## Finding the strain along [001] under uniaxial stress that gives Cu2PdPtO4 (P2/m) the wanted mean nearest-neighbour distance

The question here is what strain along [001] under uniaxial stress brings the mean nearest-neighbour distance of Cu2PdPtO4 (P2/m) to 1.9745 Å, to within 0.0010 Å. Calculations with MACE-MPA-0 in MACE 0.3.16 answer it. For this check, the available settings are -3, -2, -1 and 0 %, so the answer has to come from one of those.

First run at 0 %: 1.9836 Å. Stretching a crystal usually moves its atoms apart. Given that the value is too high, -1 % is the sensible next setting, and it gives 1.9752 Å. Close enough to the target of 1.9745 Å. Done after two runs.